Calculations with PBEsol, run in GPAW, are used to find the pressure that brings the lattice parameter c of Sb2TeS2 (I4/mmm) to 12.18 Å, allowing 0.02 Å either way. The calculations can only be run at a fixed set of settings, however: 0, 2, 4 and 8 GPa.

A first calculation at 4 GPa comes out at 12.04 Å.
At this point the value is too low. It is well established that pressure usually shortens the lattice parameters, so 0 GPa is the sensible next step. It gives 12.33 Å.
Drawing a straight line through the two most recent results puts the target near 2.1 GPa. We run at 2 GPa, the closest setting on offer, and get 12.17 Å.
The result is within the tolerance, so the search finishes after three runs.